**Selection from crystals of space group R-3m on the basis of Grüneisen parameter**

We require a crystal, from 11 crystals of space group R-3m, whose Grüneisen parameter is 2.385 (tolerance 0.060). Each candidate is calculated in turn with VASP 6.6.1 at the r2SCAN level. Values of bulk modulus from earlier calculations are available for all candidates and are given here.

```
candidate  bulk modulus (GPa)
Pd                        185
Zr2AlB6                   225
CaHgO2                     76
Ir                        376
ScInTe2                    34
Rh                        282
GaSb                       51
Cu                        162
ZrAl2B6                   201
CoPdO2                    231
MgHgO2                    109
```

Past results for crystals of space group R-3m suggest that a higher bulk modulus mostly means a larger Grüneisen parameter, and this is used to guide the search. We began with Ir, which gives 2.635. Being too high, this points towards a lower bulk modulus. The candidate CoPdO2, with a bulk modulus of 231 GPa, gives 1.369. Next comes Rh, chosen for its higher bulk modulus of 282 GPa because the last result was too low, and it yields 2.383. That matches the target of 2.385, so this is the crystal being looked for.